Searching among crystals that contain gallium for a wanted lattice thermal conductivity at 300 K

We search among 8 crystals that contain gallium for one whose lattice thermal conductivity at 300 K equals 118.0 W/(m K) to within 4.0 W/(m K). Each candidate is calculated in turn, using PBEsol in VASP 6.6.1.

Each candidate's Debye temperature is available from earlier calculations, and the table that follows sets these values side by side.

```
candidate           elastic Debye temperature (K)
Al2GaN3 (I-4m2)                               776
AlGaIn2Sb4 (R3m)                              221
GaB2Sb3 (P3m1)                                328
ScAlGa2N4 (P-42m)                             582
Al3Ga2InSb6 (P3m1)                            248
Ga2InSb3 (Imm2)                               229
GaAl3N4 (P-43m)                               806
GaIn2P3 (P3m1)                                326
```

Earlier results for crystals that contain gallium show that those with a higher Debye temperature mostly have a higher lattice thermal conductivity at 300 K as well. This trend guides the choice of which candidate to try next.

Our first calculation is for ScAlGa2N4, and it returns a lattice thermal conductivity at 300 K of 59.2 W/(m K).

That result is too low, so a crystal with a higher Debye temperature comes next: GaAl3N4, whose Debye temperature is 806 K. It gives 115.2 W/(m K).

With that, the search is over, since this crystal matches the target within the tolerance after two runs.